# Matching a target electron affinity within a set of films that contain sulfur

The task is to identify which of 13 films that contain sulfur has an electron affinity of 2.499 eV, within 0.090 eV. The electron affinity is calculated with PBE in GPAW, one candidate at a time. All structures were first relaxed using PBEsol, and the present calculations were performed on these relaxed structures. For each candidate, the band gap is available from earlier calculations. The values are as follows.

```
candidate,crystal structure,film,band gap (eV)
Si2SO3(0001),–,"7 Å, S at the surface",3.068
Mg2Zn2Te3S(010),Cm,8.5 Å,2.303
Na2Zn2S3(010),P2_1/c,10.6 Å,2.394
BaSnS2(010),P2_1/c,6.0 Å,1.993
Si2CSO(010),Cc,6.2 Å,3.674
Sn7Se5S2(110),C2/m,8.1 Å,0.664
CdSO4(100),Pmn2_1,6.5 Å,3.003
Ge2TeS(11-20),R3m,10.0 Å,0.572
Hg2SeS(010),Cm,10.6 Å,0.752
SnS2(110),I-42d,6.1 Å,1.148
ScCuS2(11-20),P3m1,3.7 Å,1.604
Al2GaInS6(010),Cm,7.4 Å,0.704
ZrS2(010),P2_1/c,12.7 Å,0.766
```

In earlier results for films that contain sulfur, the crystals with a larger band gap mostly have a smaller electron affinity. The search makes use of this.

ZrS2(010) is calculated first. Its electron affinity is 3.350 eV.

As the result exceeds the target, the next candidate should have a larger band gap. ScCuS2(11-20), at 1.604 eV, is chosen and yields 3.692 eV.

The value obtained for ScCuS2(11-20) runs counter to the rule of thumb and lies further from the target. Other influences besides the band gap are thus at work, and the search goes on. Since the result is too high, the search moves to a larger band gap. The candidate CdSO4(100), whose band gap is 3.003 eV, gives 4.466 eV.

Against the expected tendency, CdSO4(100) gives a value further from the target. This shows that the band gap alone does not determine the outcome, and the search proceeds. As the result exceeds the target, the next candidate should have a larger band gap. Si2CSO(010), at 3.674 eV, is chosen and yields 2.503 eV.

This crystal therefore meets the target of 2.499 eV, and the search concludes after four runs.